This page tracks a search through 12 crystals of space group Cm for a band gap of 0.59 eV within 0.10 eV, with each candidate calculated separately in VASP at the TPSS level. Structure relaxation was done separately with PBEsol before the calculations shown here.

For guidance, the table below gives the known mean atomic mass of each candidate.

| candidate | mean atomic mass (u) |
|---|---|
| GaTlTeSe | 120.17 |
| Zn3HgTe2S2 | 89.51 |
| Sc2SiGeO7 | 27.51 |
| BaSrTi2O6 | 41.67 |
| Zn2SeS | 60.45 |
| AlGaAsN | 46.41 |
| MgAl4SnN6 | 27.92 |
| La4B2N3O2 | 59.21 |
| Y2Sc3AlN6 | 35.31 |
| Al4Sb3As | 68.52 |
| Ge3SnTe4 | 105.88 |
| Ge2TeS | 76.23 |

To pick candidates, we rely on what earlier results for crystals of space group Cm show: those with a higher mean atomic mass mostly have a smaller band gap. A first calculation for BaSrTi2O6 gives a band gap of 2.03 eV. The target lies below this value. The next crystal should have a higher mean atomic mass, and Ge2TeS, at 76.23 u, is chosen. Its result is 0.48 eV. A straight line through the last two results puts the target at a mean atomic mass of about 73.78 u. Of the remaining candidates, Al4Sb3As comes nearest with 68.52 u, and it gives 0.97 eV. The search ends here without a match. Going by the results so far and the rule that guided the search, the crystal we are after should have a mean atomic mass between 68.52 u and 76.23 u, but none of the candidates we have not yet tried falls in that range. The closest result came from Ge2TeS, at 0.48 eV.